Controlling the mean nearest-neighbour distance of BaTiO3 (cubic perovskite) with the strain along [111] under uniaxial stress

The task is to find the strain along [111] under uniaxial stress that gives BaTiO3 (cubic perovskite) a mean nearest-neighbour distance of 2.1791 Å within 0.0006 Å. Each run is a PBE calculation in Quantum ESPRESSO. Runs are restricted to the following settings: -1, 0, +1 and +2 %.

Starting at 0 %, the result is 2.1767 Å. So far the value is too low. The next setting follows from the fact that stretching a crystal usually moves its atoms apart, which points to +2 %. Its result is 2.1812 Å. A linear estimate from the last two points puts the target near +1.1 %. The closest setting that can be run is +1 %, and it gives 2.1789 Å. This is close enough to 2.1791 Å, and the search ends after three runs.